Which of 9 crystals that contain aluminium has a minimum direct gap of 1.05 eV, within 0.10 eV? We calculate the minimum direct gap one candidate at a time with rev-vdW-DF2 in CP2K. The table below lists the mean atomic mass of each candidate, which is already known.

| candidate | mean atomic mass (u) |
|---|---|
| YAl2InN4 (P-42m) | 39.2 |
| AlAgTe2 (I-42d) | 97.5 |
| GaAlN2 (R3m) | 31.2 |
| AlIn2As2P (Imm2) | 72.9 |
| AlB3N4 (P-43m) | 14.4 |
| Al2Ga2SbAs3 (P-4m2) | 67.5 |
| AlBN2 (P3m1) | 16.5 |
| AlGa2AsN2 (C222_1) | 44.9 |
| AlGaO3 (R3c) | 28.9 |

Earlier results for crystals that contain aluminium show that those with a higher mean atomic mass mostly have a smaller minimum direct gap, and this guides the choice.

The first candidate is AlGaO3, and its minimum direct gap comes out at 3.62 eV. Too high. We therefore turn to AlAgTe2, whose mean atomic mass is higher at 97.5 u, and obtain 1.02 eV. With this result the crystal matches 1.05 eV, and the search stops after two runs.